Matching a required ionisation energy within sheets that contain bismuth

Which of 8 sheets that contain bismuth has an ionisation energy of 5.28 eV, to within 0.03 eV? Each candidate is calculated in turn with r2SCAN+rVV10 in the unnamed plane-wave code.

Each candidate's band gap is already known from earlier work and is given in the table below.

```
candidate            form  band gap (eV)
PbBi2Te4         2 layers            0.9
Bi4Sb2Te8S   single layer            0.9
GeSnBi4Te8       2 layers            0.8
Bi2Te3           2 layers            0.9
LiBiBr2Cl2   single layer            3.4
GeBi2Te4         2 layers            0.9
AgBiP2Se6        2 layers            1.8
BiSb5Te6Se3  single layer            0.9
```

Among sheets that contain bismuth, a larger band gap has mostly gone with a higher ionisation energy in earlier results. The search uses this to pick the next candidate.

Starting with AgBiP2Se6, the result is 5.74 eV.

This is too high, so a crystal with a smaller band gap is tried next: PbBi2Te4, whose band gap is 0.9 eV. It gives 5.26 eV.

The search is complete after two runs, as this is the crystal sought.